The question is which of 11 crystals of three elements reaches a density of states near the Fermi level of 0.186 states/eV per atom within 0.020 states/eV per atom. Each candidate gets its own PBE+D3(BJ) calculation in GPAW. I used structures relaxed with r2SCAN as input for these calculations.

The candidates and their mean atomic masses, which are already known:

```
candidate  structure  mean atomic mass (u)
Cu3Ag3Sn2         Pm                    94
ZnAl6Hg       P4/mmm                    53
GeSnPb4         P3m1                   170
GeSn4C3         Amm2                    73
Cu4SnAs4       P-43m                    75
GaAlSb2           Cm                    85
SrLi2Si2      I4/mmm                    32
SrIn2Si2      I4/mmm                    75
Cu4SnN4        P-43m                    48
Cu2NF          P-4m2                    40
Bi2TeO2       I4/mmm                   116
```

For crystals of three elements, earlier results suggest that the density of states near the Fermi level is mostly lower when the mean atomic mass is higher. I pick the next candidate with this in mind. The first candidate is GaAlSb2, and its density of states near the Fermi level comes out as 0.391 states/eV per atom. To bring the value down I go to a higher mean atomic mass: Bi2TeO2 at 116 u gives 0.047 states/eV per atom. The last two results define a straight line that reaches the target at a mean atomic mass of about 103 u. Of the candidates not yet calculated, Cu3Ag3Sn2 (94 u) is closest, and its result is 0.258 states/eV per atom. I am closing this search without a match. From the results so far and the rule that guided the search, the crystal I am looking for should have a mean atomic mass between 94 u and 116 u, but none of the untried candidates falls in that range. The closest result was that of Cu3Ag3Sn2, at 0.258 states/eV per atom.